## Tuning the maximum zone-centre phonon frequency without LO shift of LiBC (P6_3/mmc) through the pressure

To find the pressure at which LiBC (P6_3/mmc) attains a maximum zone-centre phonon frequency without LO shift of 1087 cm⁻¹, within 6 cm⁻¹, we performed a series of PET-MAD-S 1.6 calculations with UPET. Since runs are possible only at 0, 3, 6 and 12 GPa, the answer is restricted to these values.

Starting at 0 GPa, we obtain 1060 cm⁻¹. The opening run used an extreme setting and fell short of the target. This left settings on only one side to test, so 6 GPa was tried next and yielded 1117 cm⁻¹.

The straight line defined by the last two results crosses the target at approximately 2.8 GPa, so the next run was made at 3 GPa, the nearest available setting. It yields 1088 cm⁻¹. This is close enough to the target of 1087 cm⁻¹ to fall within the tolerance, which ended the search.